At which pressure does the volume per atom of Sc2InN3 (P-3m1) come to 11.853 Å³, within 0.010 Å³? I tried to answer this with PBE calculations in VASP 6.6.1. Only the following settings could be computed: 0, 1.5, 3 and 4.5 GPa.

I started at 1.5 GPa and got 11.939 Å³. So far the value was too high. It is well established that pressure lowers the volume per atom, so the next setting to try was 4.5 GPa, and it gave 11.761 Å³. The linear estimate from the last two runs is about 2.9 GPa. The nearest setting I can use is 3 GPa, which gives 11.848 Å³. That is close enough to the target of 11.853 Å³, so the search ends after three runs.